The aim is to find the biaxial strain in the (0001) plane at which the volume per atom of ScTaMn4 (P-6m2) comes to 13.54 Å³, within 0.02 Å³. Calculations with PET-OMat-S in UPET 0.3.1 are used for this. Calculations are possible at 0, +0.8, +1.6 and +2.4 % and at no other settings.

The initial run at +2.4 % gives a value of 13.76 Å³. It is known that stretching a crystal usually gives it more volume. With the current value too high, this points to +1.6 % as the next setting, which gives 13.64 Å³. By a linear estimate from the last two runs, the target lies near +0.93 %. The closest available setting, +0.8 %, gives 13.54 Å³. The result lies within the tolerance of the target value, so the search is complete after three runs.